This search looks for the share of S replaced by Se that brings the film height of Mo2TeS3 (single layer) to 3.844 Å. A deviation of up to 0.008 Å is accepted. All runs use r2SCAN in VASP 6.6.1. Only the settings 0, 16.7, 66.7, 83.3 and 100 % were available for the runs.

The first run, at 100 %, gives 3.824 Å. Since the first setting lies at one end of the range, a result that is too low leaves only one side open. The search moves to 66.7 %. This run gives 3.880 Å. A linear estimate from the last two points puts the target near 88 %. We run at 83.3 %, the closest setting available. The result is 3.849 Å. The result is within the tolerance. No further runs are needed.